Goal: find the strain along [010] under uniaxial stress that gives SiSn2S4 (P2_1/c) a density of 3.791 g/cm³, to within 0.004 g/cm³. Method: rev-vdW-DF2 in VASP 6.6.1. Runs are possible only at 0, +1.5, +3 and +4.5 %.

At 0 %, the first run gives 3.871 g/cm³. The current result is too high. We know that stretching a crystal usually lowers its density. So we move to +3 %. The result there is 3.819 g/cm³. A straight line through the last two runs reaches the target at about +4.6 %. The nearest available setting is +4.5 %. It gives 3.791 g/cm³. The tolerance is met, and no further run is needed.